## GaSb (zinc blende): setting mean nearest-neighbour distance by shear strain between [001] and [110]

This search looks for the shear strain between [001] and [110] at which the mean nearest-neighbour distance of GaSb (zinc blende) comes to 2.678 Å, to within 0.001 Å. rev-vdW-DF2 calculations, run in CP2K 2026.2. The grid of settings is fixed at 0, +1.2, +2.4 and +3.6 %, so every run has to use one of these.

The first calculation, at 0 %, returns 2.695 Å. Starting at an end of the range gave a value that was too high. That leaves settings on one side only. The next run uses +2.4 % and gives 2.684 Å. A straight line through the last two runs reaches the target near +3.7 %. Nearest available setting +3.6 % gives 2.678 Å. This is within tolerance of the target, so the search ends.